Finding the biaxial strain in the (0001) plane that gives WSiC2 (P3m1) a wanted mean nearest-neighbour distance

We want the mean nearest-neighbour distance of WSiC2 (P3m1) to come to 1.926 Å, within 0.001 Å, by changing the biaxial strain in the (0001) plane. Calculations with PBEsol in VASP show when it does. Only the settings -0.75, 0, +0.75 and +1.5 % are available for runs.

A first run at 0 % gives 1.931 Å. So far the result is too high. We know that stretching a crystal usually moves its atoms apart, so we move to −0.75 % and get 1.926 Å. This meets the target within the tolerance, and the search ends.